Calculations with LDA+U in VASP 6.6.1, done for one candidate at a time, are used to find which of 9 crystals that contain oxygen has a density of states near the Fermi level of 0.690 states/eV per atom, within 0.010 states/eV per atom.

Known values of volume per atom, from earlier calculations, are collected in the table below for all candidates.

\begin{tabular}{lr}
\hline
candidate & volume per atom (Å³) \\
\hline
PbSO (P4/nmm) & 16.6 \\
MoSO (P4/nmm) & 13.6 \\
CdO (rock salt) & 12.6 \\
GeSO (P4/nmm) & 13.1 \\
LiTiO2 (P-3m1) & 9.0 \\
NbO2 (P4\_2/mnm) & 11.7 \\
SnSO (P4/nmm) & 15.1 \\
MoO2 (P4\_2/mnm) & 11.4 \\
WO2 (P4\_2/mnm) & 10.8 \\
\hline
\end{tabular}

In earlier results for crystals that contain oxygen, those with a larger volume per atom were mostly the ones with a higher density of states near the Fermi level. This is used to pick the next candidate. A first calculation, for NbO2, yields a density of states near the Fermi level of 0.506 states/eV per atom. Too low. Moving to a larger volume per atom, the next choice is MoSO (13.6 Å³), which yields 0.532 states/eV per atom. This is too low, so a crystal with a larger volume per atom comes next: SnSO, whose volume per atom is 15.1 Å³. It gives 0.434 states/eV per atom. Against the rule of thumb, SnSO moved the result away from the target. Clearly the volume per atom is not the only factor, and the search goes on. Since the result is too low, the next candidate has a larger volume per atom. PbSO, with 16.6 Å³, gives 0.690 states/eV per atom. With this crystal found, the search is complete after four runs.